Which of 9 crystals that contain potassium has a minimum direct gap of 2.21 eV, within 0.10 eV? The minimum direct gap is calculated with PBEsol in VASP, one candidate at a time.

Earlier calculations provide the formation energy of every candidate, listed below.

| candidate | formation energy (eV/atom) |
|---|---|
| KScSn2O6 (P4/mmm) | -1.936 |
| K4AgAuBiSb (Cm) | -0.388 |
| K2AgP (Cmcm) | -0.340 |
| KLaHf2O6 (Pmm2) | -3.404 |
| KYZr2O6 (Amm2) | -3.236 |
| KYHf2O6 (P4/mmm) | -3.294 |
| KLaTiO4 (I4mm) | -3.024 |
| K2TeI3Br3 (R3m) | -1.033 |
| K2PdF4 (P4/mmm) | -2.173 |

Earlier results for crystals that contain potassium show that a higher formation energy mostly goes with a smaller minimum direct gap. This guides the choice among the candidates. Starting with K4AgAuBiSb gives 1.17 eV. This is too low, so a crystal with a lower formation energy comes next: KScSn2O6, with -1.936 eV/atom. It gives 2.25 eV. This crystal meets the target 2.21 eV within the tolerance and ends the search after two runs.